Looking through crystals that contain rhenium for a wanted Debye temperature

Using PET-MAD-S 1.6 in UPET, calculate the Debye temperature of 13 crystals that contain rhenium one by one until one comes to 283 K within 10 K.

Table of volumes per atom for the candidates, taken from earlier calculations:

| candidate | structure | volume per atom (Å³) |
|---|---|---|
| AlRe3 | Fm-3m | 14.434 |
| TaVRe2 | P2/m | 15.065 |
| ReTeS | F-43m | 21.316 |
| ZrHf3Re8 | P3m1 | 17.110 |
| CsReN2F2 | C2/c | 19.443 |
| Y2Re4SiGeC2 | Amm2 | 15.715 |
| ReWMoO9 | P3m1 | 13.464 |
| TaRe3Te4S4 | R3m | 22.032 |
| TaNbRe2 | P2/m | 16.118 |
| TiRe3Te4S4 | R3m | 21.867 |
| VPtIrRe | Pmm2 | 14.136 |
| ZrHfRe4 | P6_3mc | 17.242 |
| ReMoO6 | P4mm | 13.464 |

For crystals that contain rhenium, a larger volume per atom has mostly gone with a lower Debye temperature in earlier results. This guides the choice here.

The first crystal calculated is ReMoO6, giving 535 K. Since the last result is too high, tried CsReN2F2 (a larger volume per atom, 19.443 Å³) and got 181 K. The last two results, joined by a straight line, meet the target at a volume per atom of about 17.720 Å³. Of the remaining crystals, ZrHfRe4 (17.242 Å³) is closest. It gives 206 K. Since the last result is too low, tried TaVRe2 (a smaller volume per atom, 15.065 Å³) and got 283 K. This crystal meets the target of 283 K. Search ended after four runs.